Target: a density of 4.28 g/cm³ for ZnAl6SnN8 (Pm), with a tolerance of 0.01 g/cm³. We vary the strain along [010] under uniaxial stress and calculate each case with PBE in VASP. Only -4.5, -3, -1.5 and 0 % are possible settings for a run here.

At 0 % the result is 4.17 g/cm³.

The value so far is too low. Since stretching a crystal usually lowers its density, the next setting to try is −3 %, and it gives 4.24 g/cm³.

The linear estimate from the last two runs is about −4.7 %. The nearest setting we can use is −4.5 %: 4.28 g/cm³.

That is inside the tolerance. No further runs are needed.